Screening films that contain tungsten by density of states near the Fermi level

Target: a density of states near the Fermi level of 1.10 states/eV per atom, within 0.02 states/eV per atom. The candidates are 11 films that contain tungsten. We run PBE calculations in SIESTA, one crystal after another. The table below shows the mean nearest-neighbour distance for each candidate. These values come from earlier calculations.

| candidate | crystal structure | film | mean nearest-neighbour distance (Å) |
|---|---|---|---|
| NbWO4(100) | Cmmm | 7.0 Å | 1.95 |
| TaWMo(100) | Fmm2 | 7.9 Å | 2.63 |
| Ti2W3(110) | – | 11 Å, Ti at the surface | 2.73 |
| WMoN(110) | I4_1md | 6.0 Å | 2.02 |
| NbWMo(010) | Fmm2 | 6.8 Å | 2.74 |
| WN(11-20) | WC type | 14.4 Å | 2.17 |
| WP(110) | I4_1md | 4.5 Å | 2.44 |
| WMoGe2(10-10) | – | 8 Å, Ge at the surface | 2.52 |
| Ni4W(001) | I4/m | 5.3 Å | 2.47 |
| Ta3W2N5(10-10) | – | 8 Å, W at the surface | 2.07 |
| W3Mo2(100) | C2/m | 13.0 Å | 2.65 |

The choice is guided by earlier results for films that contain tungsten. They show that a larger mean nearest-neighbour distance mostly comes with a higher density of states near the Fermi level.

First up is TaWMo(100), with a density of states near the Fermi level of 1.01 states/eV per atom. Too low. We move to a larger mean nearest-neighbour distance and try NbWMo(010) (2.74 Å). The result is 1.15 states/eV per atom. A straight line through the last two results puts the target at a mean nearest-neighbour distance of about 2.70 Å. Of the remaining candidates, Ti2W3(110) comes nearest (2.73 Å). It gives 1.11 states/eV per atom. The result is close enough to the target. So this crystal is the one we wanted.